Among 11 films that contain aluminium, I searched for an ionisation energy of 5.279 eV within 0.030 eV, running r2SCAN in the unnamed plane-wave code for one candidate at a time. Geometries come from an earlier relaxation with PBEsol. The table lists the band gap for each candidate, from previous calculations.

| candidate | crystal structure | film | band gap (eV) |
|---|---|---|---|
| AlIn4Sb2P3(11-20) | R3m | 4.3 Å | 1.865 |
| ScAl2InN4(11-20) | P3m1 | 6.6 Å | 1.865 |
| AlGa4As4P(010) | Cm | 7.9 Å | 1.321 |
| Al2GaInP4(11-20) | R3m | 7.9 Å | 1.655 |
| AlGa3In2N6(10-10) | P31m | 9.9 Å | 1.589 |
| AlGa4P2N3(11-20) | R3m | 6.8 Å | 1.636 |
| AlInSbP(11-20) | R3m | 6.3 Å | 0.286 |
| Ga3AlAs4(11-20) | R3m | 10.0 Å | 1.009 |
| AlGa4N5(10-10) | – | 14 Å, Al at the surface | 2.209 |
| Al3Ga2Sb5(100) | C2 | 19.4 Å | 0.595 |
| AlBiO3(11-20) | R3c | 8.0 Å | 2.522 |

Previous results for films that contain aluminium say that a larger band gap mostly means a higher ionisation energy, at least within this group. The search relies on that.

First candidate: AlGa4As4P(010), with an ionisation energy of 5.370 eV.

Too high. Moving to a smaller band gap, I ran Ga3AlAs4(11-20) (band gap 1.009 eV) and got 5.275 eV.

This crystal meets the target within the tolerance. Total: two runs.